Which biaxial strain in the (0001) plane gives LiAlO2 (R-3m) a volume per atom of 8.347 Å³? A deviation of up to 0.010 Å³ is accepted. The volume per atom is calculated with WC in SIESTA. Runs are possible only at -1, -0.5, 0, +0.5 and +1 %.

Start at 0 %. This gives 8.194 Å³. So far the result is too low. We know that stretching a crystal usually gives it more volume. That points to +0.5 %, which gives 8.267 Å³. A straight line through the last two runs reaches the target near +1.05 %. The nearest available setting is +1 %, which gives 8.341 Å³. This meets the target, 8.347 Å³, within the tolerance. The search took three runs.